Target: a volume per atom of 21.82 Å³, within 0.40 Å³, among 10 crystals of space group P3m1. Candidates are run one by one with MACE-MPA-0 in MACE 0.3.16. The table gives the known mean atomic mass for every candidate.

```
candidate  mean atomic mass (u)
Si7Ge9                    53.14
AlGaBN3                   24.92
CdSiSbN                   69.07
SiSn3C2                   68.04
Ta3NbN4                   86.47
Zr3Ti3C4                  46.53
ZnCd3S4                   66.36
ZrTiN2                    41.78
AlIn2N3                   49.77
NbRuN2                    55.50
```

Earlier results show a pattern for crystals of space group P3m1. Those with a higher mean atomic mass mostly also have a larger volume per atom, which guides the next pick.

The search starts with SiSn3C2, which gives 19.01 Å³. Too low. Next comes CdSiSbN, with a higher mean atomic mass of 69.07 u, giving 21.65 Å³. This crystal is the one looked for, found after two runs.